The task was to find the strain along [110] under uniaxial stress that brought the volume per atom of BaNiS2 (P4/nmm) to 20.73 Å³, within 0.03 Å³. Each run was a PBEsol calculation done in VASP. We could only run calculations at -2, -1, 0, +1 and +2 %, so we limited the search to these settings.

Our first run was at 0 %. It gave 20.62 Å³. We were too low at this stage. Since stretching a crystal usually gives it more volume, we moved to +2 %, on the side that should correct this. That run gave 20.88 Å³.

A straight line through the last two runs reached the target at about +0.8 %. The nearest setting available was +1 %, which gave 20.75 Å³. That result fell within the tolerance of the target, and we ended the search after three runs.